Goal: among 13 crystals of four elements, find one with an electronic permittivity of 7.792 within 0.090. The electronic permittivity is computed with r2SCAN in the unnamed plane-wave code for one candidate after another.

For each candidate, the minimum direct gap is known from earlier calculations:

```json
[
  {"candidate": "NaMg2AlTe4", "structure": "I-42m", "minimum direct gap (eV)": 2.871},
  {"candidate": "BaSrHf2O6", "structure": "Imm2", "minimum direct gap (eV)": 4.535},
  {"candidate": "AlGaBN3", "structure": "P3m1", "minimum direct gap (eV)": 3.815},
  {"candidate": "Zn2AlAgTe4", "structure": "I-42m", "minimum direct gap (eV)": 1.583},
  {"candidate": "Hf2SiGeO8", "structure": "I-4m2", "minimum direct gap (eV)": 5.688},
  {"candidate": "Mg2Cd2Te3Se", "structure": "C2", "minimum direct gap (eV)": 1.969},
  {"candidate": "Mg2Zn2CdS5", "structure": "Imm2", "minimum direct gap (eV)": 2.657},
  {"candidate": "GaAgSnS4", "structure": "I-4", "minimum direct gap (eV)": 1.952},
  {"candidate": "Na2AlGaS4", "structure": "I-4", "minimum direct gap (eV)": 3.797},
  {"candidate": "Cd2SiGeO6", "structure": "R3", "minimum direct gap (eV)": 2.840},
  {"candidate": "Al2SiGeO7", "structure": "Cm", "minimum direct gap (eV)": 4.552},
  {"candidate": "ZnIn2SnO6", "structure": "R3", "minimum direct gap (eV)": 1.955},
  {"candidate": "Ba2TiSiO6", "structure": "Fm-3m", "minimum direct gap (eV)": 2.615}
]
```

Earlier results for crystals of four elements show that those with a larger minimum direct gap mostly have a lower electronic permittivity. This relation guides the choice among the candidates.

1. Starting with Mg2Zn2CdS5, I obtain an electronic permittivity of 4.701.
2. That is too low, so the next candidate should have a smaller minimum direct gap. I chose Zn2AlAgTe4, whose minimum direct gap is 1.583 eV. It gives 7.815.

The result meets the target value 7.792, so this is the crystal I was looking for.